Which of 13 films that contain antimony has an ionisation energy of 5.4 eV, within 0.1 eV? I calculate the ionisation energy with PBEsol in Quantum ESPRESSO, one candidate at a time. I took crystal structures that had already been relaxed with PBE.

Before starting, I list the band gap of the candidates, which earlier calculations have already provided.

```json
[
  {"candidate": "Ga3Sb2As(110)", "crystal structure": "–", "film": "13 Å, As at the surface", "band gap (eV)": 0.4},
  {"candidate": "Ga3SbP2(010)", "crystal structure": "Imm2", "film": "12.2 Å", "band gap (eV)": 0.4},
  {"candidate": "B2SbP(11-20)", "crystal structure": "P3m1", "film": "3.5 Å", "band gap (eV)": 0.7},
  {"candidate": "In3SbP2(110)", "crystal structure": "–", "film": "13 Å, Sb at the surface", "band gap (eV)": 0.3},
  {"candidate": "Al3SbAsP(010)", "crystal structure": "Imm2", "film": "8.2 Å", "band gap (eV)": 0.7},
  {"candidate": "PbSb2O6(11-20)", "crystal structure": "P-31m", "film": "10.8 Å", "band gap (eV)": 2.3},
  {"candidate": "Al3B3SbN5(11-20)", "crystal structure": "–", "film": "9 Å, Sb at the surface", "band gap (eV)": 1.0},
  {"candidate": "BaCdSbF(100)", "crystal structure": "P4/nmm", "film": "9.3 Å", "band gap (eV)": 0.8},
  {"candidate": "LiSbSe2(010)", "crystal structure": "Cm", "film": "11.4 Å", "band gap (eV)": 0.6},
  {"candidate": "Al5B5Sb2As8(11-20)", "crystal structure": "–", "film": "9 Å, Sb at the surface", "band gap (eV)": 0.4},
  {"candidate": "Ge15Sb2N18(0001)", "crystal structure": "–", "film": "8 Å, Sb at the surface", "band gap (eV)": 0.7},
  {"candidate": "BSb(110)", "crystal structure": "zinc blende", "film": "3.7 Å", "band gap (eV)": 0.7},
  {"candidate": "GaSb(110)", "crystal structure": "–", "film": "13 Å, Sb at the surface", "band gap (eV)": 0.4}
]
```

I choose the candidates using a trend from earlier results: among films that contain antimony, the ionisation energy is mostly higher where the band gap is larger.

1. I begin the search with BaCdSbF(100) and obtain 3.3 eV.
2. I need a higher value, so I go to a crystal with a larger band gap. For PbSb2O6(11-20), with 2.3 eV, I get 7.3 eV.
3. I need a lower value, so I go to a crystal with a smaller band gap. For Al3B3SbN5(11-20), with 1.0 eV, I get 4.8 eV.

After three runs, I have not found the crystal I am looking for. The results so far and the rule that guided the search put its band gap between 1.0 eV and 2.3 eV, but none of the candidates I have not yet tried falls in that range. The closest result was for Al3B3SbN5(11-20), at 4.8 eV.